Which of 14 crystals of space group R-3m has a transverse speed of sound of 2.871 km/s, to within 0.100 km/s? I answer it with PET-OMAD-S in UPET 0.3.1, one candidate after another.

From earlier calculations, the candidates have the following values of mean nearest-neighbour distance.

| candidate | mean nearest-neighbour distance (Å) |
|---|---|
| Sr2NCl | 2.717 |
| Hf3Si3N8 | 1.887 |
| Pb8TeSeS6 | 2.978 |
| TiMoN2 | 2.103 |
| Mg4GaSb | 2.742 |
| Ag4Au | 2.857 |
| Ba2CuIO2 | 2.351 |
| Ge2SeS3 | 2.437 |
| Rh | 2.664 |
| Y2ScGaN4 | 2.276 |
| NaScO2 | 2.199 |
| In4Se3 | 2.872 |
| Sn2SeS3 | 2.599 |
| AlAuTe2 | 2.852 |

I let earlier results for crystals of space group R-3m guide the choice. In those, the transverse speed of sound is mostly lower where the mean nearest-neighbour distance is larger.

For Pb8TeSeS6, the first candidate, the transverse speed of sound comes out at 1.786 km/s. That is too low, so I take a crystal with a smaller mean nearest-neighbour distance next: Sn2SeS3, whose mean nearest-neighbour distance is 2.599 Å. It gives 2.337 km/s. The linear estimate from the last two results points to a mean nearest-neighbour distance of about 2.232 Å. NaScO2 is nearest among those left, with 2.199 Å, and comes out at 4.507 km/s. A straight line through the last two results puts the target at a mean nearest-neighbour distance of about 2.501 Å. Of the crystals left, Ge2SeS3 comes nearest (2.437 Å), and it gives 2.821 km/s. That is within the tolerance, so this is the crystal the search was for.